We determine, through calculations with PBEsol in VASP, the pressure at which the volume per atom of MoB2 (P6/mmm) equals 8.45 Å³ within 0.02 Å³. Because the runs could be performed only at 0, 4, 8, 12 and 16 GPa, the search for the wanted value is restricted to these settings.

Starting at 0 GPa, the calculation returns 8.64 Å³. The value so far was too high. Because pressure lowers the volume per atom, the next run used 8 GPa, which gave 8.44 Å³. The result falls within the tolerance, which ends the search after two runs. By interpolation between the runs, the setting for exactly 8.45 Å³ is about 7.60 GPa.